Target: a mean nearest-neighbour distance of 2.395 Å for WMo3S8 (Pmm2), within 0.001 Å. The biaxial strain in the (010) plane is varied. Runs use r2SCAN+D3(BJ) in VASP. Runs are available only at -0.75, 0, +0.75 and +1.5 %.

Run 1 at 0 % gives 2.400 Å. So far the value is too high. The search moves to -0.75 % because stretching a crystal usually moves its atoms apart. Result: 2.395 Å. That is close enough to 2.395 Å. Search done after two runs.